Search for a target density of states near the Fermi level among crystals that contain zirconium

Among 9 crystals that contain zirconium, we searched for one with a density of states near the Fermi level of 1.03 states/eV per atom to within 0.01 states/eV per atom. Each candidate was calculated in turn with r2SCAN+SOC as implemented in the unnamed plane-wave code. Structural relaxation was carried out earlier with a separate method, PBEsol.

Each candidate is listed below with its known mean atomic mass.

```
candidate           mean atomic mass (u)
Zr3Hf2N5 (C2/m)                       70
ZrHf2TiN4 (I4/mmm)                    69
ZrTaW2 (P2/m)                        160
ZrHf3C4 (P4/mmm)                      84
Zr3HfN4 (Pm-3m)                       64
ZrNbTe2Se2 (P2/m)                    100
ZrPtGe2 (Pmn2_1)                     108
Zr2HfN3 (P-3m1)                       67
ZrWTe2Se2 (P2/m)                     115
```

In earlier results for crystals that contain zirconium, crystals whose mean atomic mass is higher mostly have a higher density of states near the Fermi level. We rely on this trend when selecting candidates. ZrHf2TiN4 was calculated first and gave a density of states near the Fermi level of 0.35 states/eV per atom. The value was too low. The next candidate, ZrTaW2, has a higher mean atomic mass of 160 u, and it gave 1.03 states/eV per atom. It is therefore the crystal that was looked for. The search required two runs.